At which strain along [111] under uniaxial stress does the minimum direct gap of GaIn3P4 (P-43m) reach 0.72 eV, within 0.01 eV? We answer this with PBEsol calculations in VASP. Only a fixed set of settings can be used. These are -3, -2, -1 and 0 %.

The first run, at 0 %, gives 0.77 eV.

The first run already sat at an end of the range and came out too high. So the search can only move in one direction. We try -1 % next. It gives 0.74 eV.

A straight line through the last two runs reaches the target at about -1.7 %. The nearest available setting is -2 %. It gives 0.72 eV.

This meets the target. At -2 %, the value is 0.72 eV. The search took three runs.